Task: find which of 11 crystals of space group R3m has a maximum zone-centre phonon frequency without LO shift of 468 cm⁻¹, within 20 cm⁻¹. The maximum zone-centre phonon frequency without LO shift is calculated for one candidate at a time with SevenNet-l3i5+D3(BJ) in SevenNet.

Table of bulk moduli for all candidates, taken from earlier calculations:

```
candidate,bulk modulus (GPa)
ZnSiN2,196.6
Mg4Cd3Se3S4,53.1
Cs2GeI3Cl3,13.0
Al2CS,112.3
ZnSnSe2,30.5
MgScGaO4,156.5
ZrHfPb2O6,129.1
HfSiC2,162.8
MoS2,66.5
InBiPCl,37.4
CeZrS2O2,46.6
```

For crystals of space group R3m, earlier results link a higher bulk modulus to a mostly higher maximum zone-centre phonon frequency without LO shift. The next candidate is chosen on that basis. The first candidate is MgScGaO4. Its maximum zone-centre phonon frequency without LO shift comes out as 647 cm⁻¹. The result is too high. Al2CS, with a lower bulk modulus (112.3 GPa), follows and gives 731 cm⁻¹. The result for Al2CS moved away from the target, against the rule of thumb. Bulk modulus is therefore not the only factor. The search continues. Since the result is above target, Mg4Cd3Se3S4 is chosen for its lower bulk modulus of 53.1 GPa. It gives 368 cm⁻¹. A straight line through the last two results puts the target at a bulk modulus of about 69.4 GPa. Of the remaining candidates, MoS2 (66.5 GPa) is nearest. It gives 460 cm⁻¹. The value agrees with 468 cm⁻¹ within tolerance, which identifies this crystal as the one being searched for.